Among 14 crystals that contain silver, I searched for one with a formation energy of -0.20 eV/atom, within 0.02 eV/atom. The calculations used PET-OMAD-S in UPET 0.3.1, one candidate per run. From earlier calculations we have the volume per atom for each candidate:

| candidate | structure | volume per atom (Å³) |
|---|---|---|
| CdAg2SnSe4 | I-42m | 27.2 |
| AgSbTeSe | R3m | 24.8 |
| Ag3SBr | R3 | 21.2 |
| In2Ag2Au | Aea2 | 20.6 |
| Cu2AgSn | Cmcm | 15.3 |
| CsAgPb2I6 | P4/mmm | 46.5 |
| Cu2Ag2TeSe | P4mm | 18.1 |
| In3AgSb2Se2 | P-4m2 | 30.8 |
| InAg | P4mm | 20.1 |
| Ag6BiPS6 | R3 | 21.0 |
| In2AgAsSe2 | I-4m2 | 27.7 |
| Y3InAg2 | P-3m1 | 23.9 |
| AgHgI2 | P3m1 | 38.4 |
| LaAg2PS4 | C2/m | 19.2 |

I went by a trend seen in earlier results for crystals that contain silver. Those with a larger volume per atom mostly have a lower formation energy. The search began with CsAgPb2I6. That gives -0.59 eV/atom. That is too low. So the next candidate has a smaller volume per atom: In3AgSb2Se2, at 30.8 Å³. It gives -0.19 eV/atom. This is the one. The search among the crystals stops here.